Task: pick out, from 11 crystals that contain germanium, one with a minimum direct gap of 1.86 eV (within 0.20 eV). The minimum direct gap comes from LDA runs in SIESTA, one crystal per run. The structures were relaxed beforehand with PBEsol. The mean atomic mass is already known for every candidate. It is listed below.

| candidate | mean atomic mass (u) |
|---|---|
| HfGe3O8 (Amm2) | 43.70 |
| Ru4Si3Ge (R3) | 70.15 |
| Si2GeSnO8 (Cmm2) | 31.29 |
| SiGe3 (P-4m2) | 61.49 |
| GeO2 (P6_222) | 34.88 |
| TiGeO4 (P6_3mc) | 30.75 |
| Si2GeN4 (Pm) | 26.40 |
| ZrHfGe2O8 (I-4m2) | 45.25 |
| SiGe5 (P2/m) | 65.21 |
| Si7Ge5 (Cm) | 46.65 |
| Ba2ZrGeO6 (Amm2) | 53.45 |

Earlier results for crystals that contain germanium show a pattern. Those with a higher mean atomic mass mostly have a smaller minimum direct gap. This guides our choice. The first candidate is SiGe3. Its minimum direct gap comes out at 0.50 eV. This is below the target. Next comes Si7Ge5, whose mean atomic mass is lower: 46.65 u. It gives 0.39 eV. The result for Si7Ge5 moved away from the target, against the rule of thumb. So the mean atomic mass is not all that counts. We carry on. A lower mean atomic mass should bring the value up. So we try Si2GeSnO8, at 31.29 u. The result is 2.19 eV. The last two results, joined by a straight line, point to a mean atomic mass of roughly 34.11 u. Next: GeO2 (34.88 u), result 2.75 eV. GeO2 does not follow the rule of thumb. Its result is further from the target. Other things besides the mean atomic mass matter, so we press on. A higher mean atomic mass should bring the value down. So we try HfGe3O8, at 43.70 u. The result is 1.77 eV. This crystal meets the target of 1.86 eV. The search is complete.